# Searching crystals that contain nickel for the desired Debye temperature

Among 11 crystals that contain nickel, the one with a Debye temperature of 237.2 K, within 5.0 K, was sought by calculating one candidate after another with EAM in LAMMPS. For every candidate, the table below gives the mean atomic mass, which was known beforehand.

| candidate | structure | mean atomic mass (u) |
|---|---|---|
| Ni5Pd | P-3m1 | 66.6 |
| FeNi2 | P-6m2 | 57.7 |
| Fe2Co5Ni | P4/mmm | 58.1 |
| Ni4PdPt2 | R3m | 104.5 |
| Fe2CoNi4Pd | C2/m | 64.0 |
| Ta8NiPt3 | P422 | 174.3 |
| Ta8CoNi3 | P422 | 140.2 |
| NiCu2Pt | C2/m | 95.2 |
| Fe6CoNi2Pd2Pt | Cm | 76.6 |
| FeCoNi2 | Pmmm | 58.0 |
| FeNiPd2 | P4/mmm | 81.8 |

The choice of candidates was guided by a trend seen earlier for crystals that contain nickel: where the mean atomic mass is higher, the Debye temperature is mostly lower.

For Fe2Co5Ni, the first candidate, the calculated Debye temperature is 373.6 K.

To bring the value down, the search moves to a higher mean atomic mass and takes Ta8CoNi3 (140.2 u), which gives 245.6 K.

Being too high, the result leads to Ta8NiPt3, a candidate with a higher mean atomic mass of 174.3 u. Its calculation gives 234.6 K.

This is the crystal the search was looking for, so no further candidates were examined.